Here I determine the pressure at which CaTiO3 (cubic perovskite) reaches a mean nearest-neighbour distance of 2.0512 Å, within 0.0020 Å, by calculation with r2SCAN in VASP 6.6.1. Runs are only possible at 0, 4, 8, 12 and 16 GPa.

I start at 16 GPa, which gives 2.0402 Å.

With the value too low, I use the fact that pressure usually brings the atoms closer together and pick 12 GPa next. This gives 2.0510 Å. That is within tolerance: 12 GPa gives 2.0510 Å. I made two runs to get here.